The question here is which of 14 crystals that contain gallium has a band gap of 1.677 eV, within 0.200 eV, where the band gap is calculated with WC in SIESTA 5.4.2 one candidate at a time. These calculations start from structures that had already been relaxed with r2SCAN.

The mean atomic mass is already known for every candidate and is listed below.

```
candidate           mean atomic mass (u)
Ga3AlN4 (Cm)                        36.5
GaIn4Sb2P3 (Imm2)                   86.5
GaInTe3 (P6_3/mmc)                 113.5
Nb2GaC (P6_3/mmc)                   66.9
Ga2O3 (R-3c)                        37.5
GaIn4As5 (I-4)                      90.4
Na3GaF6 (Fm-3m)                     25.3
Sc3Ga2InN6 (C2/c)                   39.4
Al3GaO6 (R-3)                       24.7
AlGaIn2N4 (I-4)                     47.8
GaInO3 (R3c)                        46.5
Ga4InAs4N (R3m)                     70.7
V2GaBiO8 (P-1)                      42.4
GaIn4As2P3 (Imm2)                   77.2
```

To pick candidates, we rely on what earlier results for crystals that contain gallium show: those with a higher mean atomic mass mostly have a smaller band gap.

Starting with GaInTe3, the band gap is 0.000 eV. Below target. A candidate with a lower mean atomic mass is taken: GaIn4As5, mean atomic mass = 90.4 u, giving 0.000 eV. Below target. The next choice is Ga4InAs4N, with a lower mean atomic mass of 70.7 u. Its result is 0.000 eV. Because the result is too low, we choose GaInO3 next, whose mean atomic mass of 46.5 u is lower. Its value is 1.609 eV. That matches the target of 1.677 eV closely enough, and this crystal is the one the search was after.